Which of the crystals that contain iron has the mean nearest-neighbour distance we want?

The task is to find, among 12 crystals that contain iron, a crystal whose mean nearest-neighbour distance is 2.462 Å within 0.020 Å. I run PBEsol in VASP 6.6.1 for one candidate after another.

The mean atomic mass of each candidate is already known and listed below.

| candidate | mean atomic mass (u) |
|---|---|
| FeNi2 (Pmmm) | 57.74 |
| FeCoNiPt (Imm2) | 92.14 |
| Fe3Ni7PdPt (Pmmm) | 73.32 |
| FeCo (I4_1/amd) | 57.39 |
| LaFeNi4 (P-6m2) | 71.59 |
| La2AlFeO6 (C2/m) | 45.66 |
| Nd2AlFeO6 (Fm-3m) | 46.73 |
| MnFeP2 (Pmn2_1) | 43.18 |
| AlFeSb2O6 (C2/m) | 42.23 |
| Fe2Ni3Pd2Pt (Pmm2) | 86.96 |
| Fe3NiCuPt (Pm) | 80.81 |
| TaFeS2O2 (P2/m) | 55.49 |

In earlier results for crystals that contain iron, the mean atomic mass and the mean nearest-neighbour distance mostly rise together: a higher mean atomic mass usually means a larger mean nearest-neighbour distance. I let this guide the search.

For FeCoNiPt, the first candidate, I get a mean nearest-neighbour distance of 2.510 Å. This is too high, so I take a crystal with a lower mean atomic mass next: Fe2Ni3Pd2Pt, whose mean atomic mass is 86.96 u. It gives 2.552 Å. With Fe2Ni3Pd2Pt I am further from the target than before, against the rule of thumb. Mean atomic mass is not all that matters here, and I keep searching. I need a lower value, so I go to a crystal with a lower mean atomic mass. For Fe3NiCuPt, with 80.81 u, I get 2.496 Å. A straight line through the last two results puts the target at a mean atomic mass of about 77.08 u. Of the candidates left, Fe3Ni7PdPt comes nearest (73.32 u), and it gives 2.473 Å. This is the crystal I was after, which ends the search.